## Searching crystals that contain magnesium for a target elastic constant C12

The target is an elastic constant C12 of 83.80 GPa, within 4.00 GPa. There are 14 crystals that contain magnesium to choose from. Candidates are calculated one by one, using SevenNet-0 in SevenNet 0.13.0.

The formation energy of every candidate is known from earlier calculations. Here they are.

\begin{tabular}{lrr}
\hline
candidate & structure & formation energy (eV/atom) \\
\hline
MgZnO2 & P3m1 & -2.072 \\
MgCdSi & I-4m2 & 0.254 \\
MgCuO2 & P-6m2 & -1.575 \\
MgZn2 & cubic Laves & -0.124 \\
MgZnCd2O4 & P3m1 & -1.506 \\
MgMn5Se3S3 & P3m1 & -0.589 \\
MgZn5Cd2S8 & P3m1 & -0.821 \\
Mg2ZrSiO6 & R3 & -2.845 \\
Mg6HgO7 & I4/mmm & -2.279 \\
MgZnCdO3 & P3m1 & -1.672 \\
MgZn5O6 & R3 & -1.672 \\
Mg4ZnO5 & R-3m & -2.452 \\
MgSnAs2 & R3m & -0.289 \\
Ca2MgSO6 & Fm-3m & -2.120 \\
\hline
\end{tabular}

For crystals that contain magnesium, earlier results link two properties. When the formation energy is higher, the elastic constant C12 is mostly lower. The search follows this trend.

MgZnCdO3 is calculated first. The result is 126.93 GPa. The value is too high. The next crystal, MgMn5Se3S3, has a higher formation energy: -0.589 eV/atom. It gives 41.62 GPa. A straight line through the last two results puts the target at a formation energy of about -1.124 eV/atom. Among the crystals left, MgZn5Cd2S8 comes nearest, at -0.821 eV/atom. It gives 47.71 GPa. The value falls short. So the search moves to a lower formation energy. Next is MgCuO2, with -1.575 eV/atom. It yields 138.02 GPa. The result is above the target. A crystal with a higher formation energy is needed. MgZnCd2O4 has a formation energy of -1.506 eV/atom, and it gives 81.44 GPa. That is close enough to 83.80 GPa. So this crystal is the answer. It took five runs.